At which pressure does the mean nearest-neighbour distance of KScAg4O4 (I-4m2) reach 2.059 Å, within 0.001 Å? This is answered here by calculations with PBEsol in VASP. For reference, the available settings are 0, 5, 10 and 20 GPa, and no others.

The search starts at 0 GPa, with a result of 2.074 Å.

It is known that pressure usually brings the atoms closer together. With the current value too high, the next setting to try is 10 GPa, which yields 2.058 Å.

That is close enough to the target of 2.059 Å, and the search stops here.